At which biaxial strain in the (0001) plane does the mean nearest-neighbour distance of PtS2 (CdI2 type) reach 2.390 Å, within 0.001 Å? This question is answered by calculations with PBE+D3(BJ) in GPAW 26.7.0. Runs are available at -1.6, -0.8, 0, +0.8 and +1.6 % and at no other settings.

At 0 %, the calculation yields 2.396 Å. The value obtained so far is too high. Since stretching a crystal usually moves its atoms apart, the next run uses -0.8 %, which gives 2.390 Å. With this value the target of 2.390 Å is met within the tolerance, and the search is finished.